I searched 13 crystals that contain sulfur for a density of 3.4 g/cm³, with a tolerance of 0.2 g/cm³, calculating one candidate at a time with LDA in CP2K. The mean atomic mass is already known for every candidate, as listed below.

```
candidate,structure,mean atomic mass (u)
AlTlS2,P6_3/mmc,73.9
ZnCdSeS,Amm2,72.2
MgIn4CuS8,F-43m,57.4
CdSn2PbS4,C2/m,85.7
Al3GaTeSeS2,P1,52.7
SnPb2SeS2,Imm2,112.7
Sb2S3,P-3m1,67.9
SnPb2TeS2,C2/c,120.8
Ga2S3,I4_1md,47.1
Ga2S3,P-3m1,47.1
Cd4Pb4SeS7,Cm,98.9
SnS2,Fd-3m,60.9
Zn4TeSeS2,Pm,66.5
```

Among crystals that contain sulfur, a higher mean atomic mass has mostly gone with a higher density in earlier results. I relied on that when picking candidates.

The first run, on SnPb2SeS2, gives 7.5 g/cm³. Since the value is too high, the next choice is Ga2S3 (I4_1md), whose mean atomic mass is lower at 47.1 u. The result is 3.4 g/cm³. So this crystal is the answer, after two runs.